The question is at which biaxial strain in the (0001) plane the density of GaInP2 (P3m1) reaches 4.07 g/cm³, within 0.01 g/cm³. I answer it with GFN1-xTB calculations in tblite. I can run the calculation at 0, +1.5, +3 and +4.5 % and at no other setting.

At 0 % the result is 4.24 g/cm³. The value so far is too high. Since stretching a crystal usually lowers its density, I moved to +3 %, which gave 4.06 g/cm³. That is within tolerance, so I stopped there.